## Selection among aluminium-doped crystals that contain germanium by substitution energy

We search 10 aluminium-doped crystals that contain germanium for a substitution energy of 0.53 eV, allowing a tolerance of 0.06 eV. Each candidate is treated individually with UPET at the PET-MAD-S 1.6 level. Earlier calculations provide the change in volume per atom for every candidate, as summarised in the following table.

\begin{tabular}{lrrr}
\hline
candidate & crystal structure & defect & change in volume (\%) \\
\hline
GeO2 & P4\_2/mnm & Al-doped, cell of 24 atoms & 0.101 \\
Si4Ge3C & P-43m & Al-doped, cell of 32 atoms & 0.544 \\
Si3Ge4Sn & Amm2 & Al-doped, −2\% biaxial strain in the (001) plane, cell of 32 atoms & -0.747 \\
Si3GeO8 & Cmmm & Al-doped, cell of 24 atoms & 2.208 \\
Si13Ge3 & Cm & Al-doped, cell of 32 atoms & 0.943 \\
Si7Ge5 & Cm & Al-doped, cell of 24 atoms & 0.940 \\
CaBe2Ge2 & P4/nmm & Al-doped, cell of 30 atoms & -0.262 \\
Ge7SnC4 & Cm & Al-doped, cell of 36 atoms & -0.019 \\
LaCu2Ge2 & I4/mmm & Al-doped, cell of 25 atoms & 0.255 \\
SiGe3Sn2 & P3m1 & Al-doped, cell of 36 atoms & -1.499 \\
\hline
\end{tabular}

Earlier results for aluminium-doped crystals that contain germanium show that those with a larger change in volume per atom mostly also have a higher substitution energy. This tendency guides the choice of candidates. Calculation of the substitution energy of Al-doped CaBe2Ge2, the first candidate, gives -0.04 eV. The result being too low, the search proceeds to Al-doped Si4Ge3C, whose change in volume per atom of 0.544 % is larger. It returns -0.20 eV. The result for Al-doped Si4Ge3C moved away from the target, contrary to the rule of thumb, indicating that the change in volume per atom is not the only factor. The search continues. With the result too low, Al-doped Si13Ge3 is selected for its larger change in volume per atom (0.943 %). Its calculated value is 0.54 eV. Its result meets the target of 0.53 eV, so this is the crystal that was looked for.